The task: find one of 16 crystals of space group P2/c whose formation energy is -0.5023 eV/atom, within 0.1000 eV/atom. We calculate candidates one by one with r2SCAN in VASP.

We already know the mean nearest-neighbour distance of every candidate from earlier calculations. Here they are.

```json
[
  {"candidate": "LiAuTe4", "mean nearest-neighbour distance (Å)": 2.7109},
  {"candidate": "TiSiGe", "mean nearest-neighbour distance (Å)": 2.5420},
  {"candidate": "NaAuTe4", "mean nearest-neighbour distance (Å)": 2.7565},
  {"candidate": "TaInO4", "mean nearest-neighbour distance (Å)": 1.9668},
  {"candidate": "AgAuSn8", "mean nearest-neighbour distance (Å)": 2.9002},
  {"candidate": "Hf2SiGeO8", "mean nearest-neighbour distance (Å)": 1.7511},
  {"candidate": "LuTaO4", "mean nearest-neighbour distance (Å)": 1.9716},
  {"candidate": "LuNbO4", "mean nearest-neighbour distance (Å)": 1.9614},
  {"candidate": "SrCaSi4", "mean nearest-neighbour distance (Å)": 2.5862},
  {"candidate": "Sc3InN4", "mean nearest-neighbour distance (Å)": 2.2323},
  {"candidate": "SrCaN", "mean nearest-neighbour distance (Å)": 2.4704},
  {"candidate": "ScTaO4", "mean nearest-neighbour distance (Å)": 1.9574},
  {"candidate": "LaNbO4", "mean nearest-neighbour distance (Å)": 1.9947},
  {"candidate": "YTaO4", "mean nearest-neighbour distance (Å)": 1.9789},
  {"candidate": "SiGeO4", "mean nearest-neighbour distance (Å)": 1.7837},
  {"candidate": "ScNbO4", "mean nearest-neighbour distance (Å)": 1.9439}
]
```

For crystals of space group P2/c, earlier results link the two properties: when the mean nearest-neighbour distance is larger, the formation energy is mostly higher. We choose candidates with this in mind. YTaO4 goes first. It gives -3.6026 eV/atom. This is too low. So we pick a crystal with a larger mean nearest-neighbour distance: NaAuTe4, with 2.7565 Å. It gives -0.3251 eV/atom. A straight line through the last two results puts the target at a mean nearest-neighbour distance of about 2.7145 Å. LiAuTe4 comes nearest among those left, with 2.7109 Å. It gives -0.3302 eV/atom. Above the target. Next comes SrCaSi4, with a smaller mean nearest-neighbour distance of 2.5862 Å. It gives -0.3967 eV/atom. A straight line through the two latest results points to a mean nearest-neighbour distance near 2.3882 Å. The remaining candidate closest to this is SrCaN (2.4704 Å). The calculation yields -0.8013 eV/atom. The last two results give a linear estimate: a mean nearest-neighbour distance of about 2.5560 Å. We take TiSiGe, at 2.5420 Å, as the nearest remaining candidate. It gives -0.4421 eV/atom. This crystal fits the target of -0.5023 eV/atom. We end the search here.